## Selection of a crystal with a chosen bulk modulus from crystals that contain lanthanum

The goal is a crystal with a bulk modulus of 84 GPa, within 5 GPa, from among 13 crystals that contain lanthanum. Each candidate is computed separately using PBEsol in VASP 6.6.1. Earlier calculations provide the following mean nearest-neighbour distance for the candidates.

```
candidate	mean nearest-neighbour distance (Å)
La2Al3Ga3Pd4 (P6/mmm)	2.7034
KLaHf2O6 (P4/mmm)	2.1971
LaScIn2O6 (P-6m2)	2.1678
LaScAl2O6 (Fm-3m)	2.0028
LaNbGe2O8 (I-4m2)	1.8438
LaOs2Si2 (I4/mmm)	2.5663
LaYSe3 (P3m1)	2.8881
LaCl3 (P6_3/m)	2.9158
LaAs (rock salt)	3.0553
LaBi (rock salt)	3.2771
La2PS (P4/mmm)	2.9414
LaYNb2O8 (C2)	1.9633
La2O3 (R-3c)	2.3841
```

In earlier results for crystals that contain lanthanum, the mean nearest-neighbour distance and the bulk modulus mostly move in opposite directions: a larger mean nearest-neighbour distance comes with a lower bulk modulus. The search uses this.

1. LaYNb2O8 is calculated first and gives a bulk modulus of 143 GPa.
2. This is too high, so a crystal with a larger mean nearest-neighbour distance is next: La2O3, with 2.3841 Å. It gives 106 GPa.
3. A straight line through the last two results puts the target at a mean nearest-neighbour distance of about 2.6343 Å. Of the remaining candidates, LaOs2Si2 is nearest, with 2.5663 Å. It gives 152 GPa.
4. The result for LaOs2Si2 moved away from the target, against the rule of thumb. The mean nearest-neighbour distance is evidently not all that counts. The search continues. To bring the value down, a candidate with a larger mean nearest-neighbour distance is taken: LaAs, at 3.0553 Å. The result is 72 GPa.
5. A straight line through the two most recent points reaches the target at a mean nearest-neighbour distance of roughly 2.9819 Å. The nearest candidate left is La2PS, at 2.9414 Å, and its result is 85 GPa.

The search is complete. This crystal is the one that was looked for.